Calculations with optB88-vdW in CP2K serve to find the strain along [1-100] under uniaxial stress that brings the volume per atom of CdSe (wurtzite) to 30.17 Å³, to within 0.02 Å³. Calculations are available only at -2.4, -1.2, 0, +1.2 and +2.4 %, so the answer must be chosen from these settings.

Starting at 0 % gives 29.99 Å³. It is known that stretching a crystal usually gives it more volume. The present value is too low, so the search moves to +1.2 % and obtains 30.09 Å³. A linear estimate places the target at about +2.2 %. At +2.4 %, the nearest available setting, the result is 30.18 Å³. The target of 30.17 Å³ is thereby reached within the tolerance, after three runs in total.